## Screening crystals of three elements by volume per atom

Calculations in SIESTA with vdW-DF-C09 give the volume per atom of one candidate at a time. The search covers 10 crystals of three elements. The target is 18.8 Å³, within 0.6 Å³. The mean atomic mass of each candidate is already known:

| candidate | mean atomic mass (u) |
|---|---|
| GaInAs2 (P-4m2) | 83.60 |
| Cd2SO (P4/mmm) | 68.22 |
| NaNbO3 (cubic perovskite) | 32.78 |
| Zn2HgO3 (R3) | 63.22 |
| Ge2SiN4 (R3m) | 32.77 |
| Pt2IrTe6 (C2/m) | 149.78 |
| VGaO4 (Cmmm) | 30.78 |
| GeSnS2 (P1) | 63.86 |
| Cs2HgTe (Heusler) | 148.50 |
| Ag2AuCl3 (Cmcm) | 86.51 |

The choice is guided by earlier results. In crystals of three elements, a higher mean atomic mass mostly comes with a larger volume per atom.

Candidate one is VGaO4. Its calculated volume per atom is 10.0 Å³. This falls short. A higher mean atomic mass should help, so Cd2SO is tried. Its mean atomic mass is 68.22 u, its result 16.6 Å³. Next comes a linear estimate: a mean atomic mass of about 80.70 u. That points to GaInAs2, whose mean atomic mass is 83.60 u. It gives 26.1 Å³. The search ends here without a match. From the results so far and the rule behind the search, the wanted crystal should have a mean atomic mass between 68.22 u and 83.60 u. None of the untried candidates falls in that range. The closest result came from Cd2SO, at 16.6 Å³.